**Which of the single layers reaches the wanted ionisation energy?**

This report follows a search among 11 single layers. The target is an ionisation energy of 6.5 eV within 0.1 eV, and we calculate each candidate with PBE0@PBE in GPAW 26.7.0. All structures have already been relaxed with PBEsol, and we use them as they are. Earlier calculations provide the band gap of each candidate, listed below.

```
candidate,band gap (eV)
GaIn3Se4,3.17
TaSeSI2,2.85
SiGeP2,3.12
PbSe,2.38
Ga5In3Se8,3.31
GaS,4.04
InBr3,4.97
PbI2,3.93
GeBi2Te4,1.88
NbSeSCl2,3.04
InI3,3.45
```

The choice follows a trend from earlier results for single layers: where the band gap is larger, the ionisation energy is mostly higher. First we calculate GaS and obtain 7.2 eV. To bring the value down, we take InI3, a crystal with a smaller band gap of 3.45 eV. The result is 7.3 eV. This time the rule of thumb fails: InI3 moves the result away from the target. We keep in mind that band gap is not all that counts and go on. We are above the target and move to a smaller band gap: NbSeSCl2, at 3.04 eV, yields 5.9 eV. A linear estimate from the last two results suggests a band gap of roughly 3.22 eV. The closest remaining candidate is GaIn3Se4, with 3.17 eV, whose calculation yielded 6.8 eV. The result is too high, so we move to a crystal with a smaller band gap: SiGeP2, with 3.12 eV. It gives 6.5 eV. With this result the crystal matches 6.5 eV, and the search stops after five runs.